The question considered here is the biaxial strain in the (001) plane at which ScNi (CsCl type) attains a mean nearest-neighbour distance of 2.697 Å, with a tolerance of 0.003 Å. Calculations with PBEsol, carried out in VASP, are used to answer it. Calculations are available only at -3, -1.5, 0, +1.5 and +3 %.

A first calculation at +3 % yields 2.733 Å.

Stretching a crystal usually moves its atoms apart, as is known. As the value so far is too high, the search continues with 0 %, which produces 2.706 Å.

A straight line through the two most recent results suggests the target near -1.0 %. The closest available setting is at -1.5 %, and there the value is 2.691 Å.

Between the neighbouring settings -1.5 % and 0 % the result passes through 2.697 Å, but neither setting gives a value within the tolerance. The closest result, 2.691 Å, belongs to -1.5 %. A linear estimate places the target at about -0.9 %.